Selecting from crystals that contain zinc by elastic constant C44

The elastic constant C44 is to be 11.92 GPa, within 1.00 GPa, for one of 11 crystals that contain zinc. Candidates are calculated singly with PBE, using VASP. The following table lists the volume per atom for each candidate, taken from earlier calculations.

```
candidate           volume per atom (Å³)
Mg2ZnS3 (P3m1)                     22.08
Y2ZnRh (P4/mmm)                    21.52
Zn2CdO3 (P3m1)                     13.82
Mg2ZnTe2S (P3m1)                   29.22
ZnBeTeSe (P3m1)                    23.17
ZnS (wurtzite)                     20.20
Li2ZnAl (Heusler)                  15.01
ZnCd3Se4 (P-43m)                   28.21
ZnCo3Si5 (P3m1)                    13.23
Zn3Sn2PbP6 (P-4m2)                 23.66
LuZnAlPd (F-43m)                   17.52
```

We are guided by earlier results for crystals that contain zinc: where the volume per atom is larger, the elastic constant C44 is mostly lower.

1. The first candidate is Zn2CdO3. Its elastic constant C44 comes out at 22.74 GPa.
2. The result is too high, so a crystal with a larger volume per atom comes next: LuZnAlPd, with a volume per atom of 17.52 Å³. It gives 29.45 GPa.
3. For LuZnAlPd the value moved the wrong way, so the volume per atom is clearly not the only factor. The search carries on. Since the value exceeds the target, we choose a larger volume per atom: Zn3Sn2PbP6 (23.66 Å³), which gives 47.38 GPa.
4. Against expectation, Zn3Sn2PbP6 moved away from the target. The volume per atom is therefore not decisive on its own. The search continues. Since the value exceeds the target, we choose a larger volume per atom: Mg2ZnTe2S (29.22 Å³), which gives 11.60 GPa.

This is the crystal we were looking for, so the search ends here.